Task: set the biaxial strain in the (110) plane so that the density of LuRu3C (Pm-3m) is 12.31 g/cm³, within 0.04 g/cm³. Method: PBEsol. Program: VASP. The choice of setting is limited to -2.4, -1.2, 0, +1.2 and +2.4 %.

The search starts at −1.2 %. The result is 12.15 g/cm³. The value is too low. We know that stretching a crystal usually lowers its density. So we move to −2.4 %. The result is 12.33 g/cm³. The result is close enough to the target. No further run is needed. Exactly 12.31 g/cm³ lies at about −2.27 %, interpolated between the runs.